**How I found the strain along [010] under uniaxial stress for a chosen volume per atom in Na3Cr3GeO8 (P2/m)**

To find the strain along [010] under uniaxial stress that brings the volume per atom of Na3Cr3GeO8 (P2/m) to 10.61 Å³ (within 0.01 Å³), I ran a series of PBEsol calculations in VASP. Runs are only possible at -2, -1, 0, +1 and +2 %, so I'll stick to those.

My first run was at 0 %, which gives 10.67 Å³. The current value is too high. I went to -2 % because stretching a crystal usually gives it more volume, and that run returned 10.55 Å³. A linear estimate from the last two runs gives roughly -1.0 %, so the next run was at -1 %, the closest I can do, with 10.61 Å³. This is close enough to 10.61 Å³, so no further runs were needed.

The table below lists all of these runs in the order I ran them.

```
strain (%)  volume per atom (Å³)
0                          10.67
-2                         10.55
-1                         10.61
```